## On the pressure required for a prescribed Fermi velocity of LaCu2 (P6/mmm)

At which pressure does the Fermi velocity of LaCu2 (P6/mmm) attain 5.409 ×10⁵ m/s, within a tolerance of 0.010 ×10⁵ m/s? This question is addressed by LDA calculations in FLEUR. Prior to these calculations, all structures had been relaxed using PBEsol. In the present work, only the settings 0, 2.5, 5, 7.5 and 10 GPa were accessible to calculation.

A first calculation is made at 5 GPa, giving 5.353 ×10⁵ m/s. This value is too low, and since a single run does not indicate the direction of change, a second run is made at 7.5 GPa. It gives 5.275 ×10⁵ m/s. A straight line through the last two runs reaches the target at approximately 3.2 GPa. The nearest available setting, 2.5 GPa, gives 5.405 ×10⁵ m/s. This falls within the tolerance, and the search is accordingly concluded.

The runs described above are listed below in the order in which they were carried out.

```
pressure (GPa),mean Fermi velocity (×10⁵ m/s)
5,5.353
7.5,5.275
2.5,5.405
```